To find the pressure at which the lattice parameter a of TeBr2 (rutile) comes to 7.75 Å within 0.03 Å, we ran r2SCAN+D3(BJ) calculations in VASP. Runs were only possible at 0, 1, 2 and 4 GPa.

A first run was made at 0 GPa and gave 8.11 Å.

Because pressure usually shortens the lattice parameters and the last result was too high, the next setting followed directly: 1 GPa. Its run gave 7.82 Å.

Still short of the target, though moving the right way. We went on to 4 GPa, which gave 7.46 Å.

A linear estimate from the last two runs gave about 1.6 GPa. At 2 GPa, the nearest available setting, the result was 7.65 Å.

No setting met the target. 1 GPa and 2 GPa are neighbours among the available settings and their results bracket 7.75 Å, but neither was within the tolerance. The closest was 1 GPa, with 7.82 Å. A straight line between the two results reaches the target at about 1.4 GPa.